## Selecting from crystals of space group R3c that contain oxygen by effective hole mass

Which of 8 crystals of space group R3c that contain oxygen has an effective hole mass of 2.10 mₑ, within 0.02 mₑ? We calculate the effective hole mass one candidate at a time with r2SCAN in the unnamed plane-wave code.

Earlier calculations give the band gap of each candidate, listed below.

```
candidate  band gap (eV)
LuGaO3               4.2
CdSnO3               1.5
AlGaO3               4.8
ZnSnO3               2.0
LiNbO3               4.0
GdGaO3               4.5
ZrCdO3               3.2
MgSiO3               6.4
```

Earlier results give us a hint for crystals of space group R3c that contain oxygen. Those whose band gap is larger mostly have an effective hole mass that is smaller, so we pick candidates with that in mind.

The search begins with AlGaO3, which gives 1.50 mₑ. That is too low, so the next candidate should have a smaller band gap: LiNbO3, with 4.0 eV. It gives 1.92 mₑ. Since the result is below the target, we pick a crystal with a smaller band gap, namely ZrCdO3 (3.2 eV). It gives 2.40 mₑ. After three runs, the search ends without a match. Judging by the results so far and the rule that guided the search, the crystal we want should have a band gap between 3.2 eV and 4.0 eV, but none of the untried candidates falls in that range. The closest result came from LiNbO3, at 1.92 mₑ.